Which of 13 crystals of three elements has a minimum direct gap of 1.10 eV, within 0.10 eV? Candidates are calculated one at a time with MS2 using VASP.

For every candidate, the mean atomic mass is already available. The list follows.

| candidate | structure | mean atomic mass (u) |
|---|---|---|
| ScInN2 | Pmmn | 46.95 |
| YGaN2 | R3m | 46.66 |
| Sr2CrN3 | P-1 | 44.88 |
| LaCoO3 | R-3c | 49.17 |
| SrSnO3 | cubic perovskite | 50.87 |
| AlB2N3 | I-4m2 | 15.10 |
| GaAlP2 | R3m | 39.66 |
| YAlO3 | P3m1 | 32.78 |
| SnPbTe2 | R-3m | 145.28 |
| BaTiO3 | cubic perovskite | 46.64 |
| SiGeO4 | Cmmm | 27.45 |
| Cd2SeS | P-4m2 | 83.96 |
| InAlSb2 | R3m | 96.33 |

The choice of candidate relies on earlier results for crystals of three elements. In those results, the minimum direct gap is mostly smaller where the mean atomic mass is higher.

The search starts with YGaN2. The result is 1.33 eV.

This lies above the target. Next is SrSnO3, whose mean atomic mass is higher, at 50.87 u. Its result is 2.62 eV.

This goes against the rule of thumb. SrSnO3 moved the result away from the target. Factors other than the mean atomic mass play a part. Since that is too high, Cd2SeS is run next for its higher mean atomic mass (83.96 u). It gives 1.12 eV.

This crystal reaches 1.10 eV within the tolerance. The search stops here.